# Mo4Se7S (P3m1): dependence of the strain normal to the plane on biaxial strain in the (0001) plane

The aim is to find the biaxial strain in the (0001) plane at which the strain normal to the plane of Mo4Se7S (P3m1) equals 0.676 % to within 0.060 %. Calculations were performed with PBE+D3(BJ) in VASP 6.6.1. Calculations are available only at -1.6, -0.8, +0.8 and +1.6 %.

The search starts at -0.8 %, with a result of 0.325 %.

It is known that a crystal that is stretched in a plane usually gets thinner across it. As the value so far is too low, the next run used -1.6 % and yielded 0.663 %. This meets the target within the tolerance, so the search terminates.